The aim is to find the biaxial strain in the (0001) plane at which SiO2 (P3_121) has a volume per atom of 12.61 Å³, to within 0.03 Å³. I use PET-OMat-S in UPET. Available settings: -3, -2, -1 and 0 %. Calculations at other settings are not possible.

The first run, at 0 %, gives 13.30 Å³.

So far the result is too high. Because stretching a crystal usually gives it more volume, the next run used -1 %. It gives 13.07 Å³.

A straight line through the last two runs reaches the target at about -3.0 %. The nearest available setting is -3 %, which gives 12.63 Å³.

This meets the target within the tolerance, which ends the search after three runs.